Among crystals of two elements: which crystal has the quasiparticle mass enhancement we need

The task: among 15 crystals of two elements, find one whose quasiparticle mass enhancement is 1.432, within 0.020. We run PBEsol+DMFT in w2dynamics for one crystal at a time. The structures used here come from an earlier relaxation with r2SCAN. The DMFT results are for the paramagnetic state at 600 K.

Earlier calculations give the maximum lasting d-shell moment of each candidate. Here they are.

| candidate | structure | max. lasting moment of a d shell (μB) |
|---|---|---|
| RhPb | NiAs type | 0.04 |
| TaRu3 | P6_3/mmc | 0.13 |
| V4N5 | I4/m | 0.17 |
| CoTe2 | CdI2 type | 0.07 |
| Nb3Ni | Pm-3n | 0.11 |
| In3Ni2 | P-3m1 | 0.03 |
| Zr3Mo2 | R-3m | 0.09 |
| CoSi | Pnma | 0.19 |
| AlPd4 | I4/m | 0.01 |
| Ni4Ir5 | I4/mmm | 0.18 |
| Fe2Se3 | R-3c | 0.58 |
| TiSe2 | I4_1/amd | 0.07 |
| Mo2C | Pnnm | 0.09 |
| Ni3Mo | Pmmn | 0.15 |
| CoCu3 | Cu3Au type | 1.49 |

Earlier results for crystals of two elements show that those with a larger maximum lasting d-shell moment mostly have a larger quasiparticle mass enhancement. We use this to guide the choice.

First candidate: TaRu3. Its quasiparticle mass enhancement is 1.165.

That is too low. So next we pick a crystal with a larger maximum lasting d-shell moment: CoSi, at 0.19 μB. It gives 1.434.

CoSi gives 1.434. That meets the target of 1.432. It took two runs.